For AlGaPN (P3m1), we search for the biaxial strain in the (0001) plane that gives a mean nearest-neighbour distance of 2.040 Å within 0.001 Å, calculating each setting with r2SCAN in the unnamed code. Keep in mind that calculations are available only at -0.8, 0, +0.8 and +1.6 %, so the answer has to be one of these settings.

At +0.8 %, the first calculation yields 2.051 Å.

So far the result is too high. Recall that stretching a crystal usually moves its atoms apart. Following that, we try -0.8 % next and obtain 2.040 Å.

This meets the target of 2.040 Å within the tolerance, so no further runs are needed.